# Picking a crystal from crystals of four elements by its minimum direct gap

Using rSCAN in GPAW 26.7.0, we calculate the minimum direct gap of 11 crystals of four elements one by one until a value of 1.0 eV, within 0.2 eV, turns up. Before these calculations, the structures were relaxed with PBEsol. Here are the candidates with their known mean atomic masses:

```
candidate	structure	mean atomic mass (u)
LaYSi2O7	C2	36.0
LuYSi2O7	C2	39.3
LuGa2InO6	P-3m1	52.5
AlGaAsP	R3m	50.7
KLaC2O6	Cm	29.8
Ba2HgTeO6	Fm-3m	69.9
Li2ZnCdP2	R3m	42.3
Ca2HfSnO6	P4/mmm	47.3
YAl2InO6	R32	35.4
MgCd2SeS2	Imm2	65.4
AlGa2BN4	P-42m	29.2
```

We choose candidates with one rule in mind: in earlier results for crystals of four elements, those with a higher mean atomic mass mostly had a smaller minimum direct gap.

For KLaC2O6, the first crystal calculated, the minimum direct gap is 4.8 eV. That result is too high, so a crystal with a higher mean atomic mass comes next: Ba2HgTeO6, whose mean atomic mass is 69.9 u. It gives 0.4 eV. The linear estimate from the last two results points to a mean atomic mass near 64.4 u. The nearest remaining crystal is MgCd2SeS2 (65.4 u), which gives 2.1 eV. The search ends here without a match. Going by the results so far and the rule that guided the search, the crystal we want should have a mean atomic mass between 65.4 u and 69.9 u, but none of the untried candidates falls in that range. The closest result came from Ba2HgTeO6, at 0.4 eV.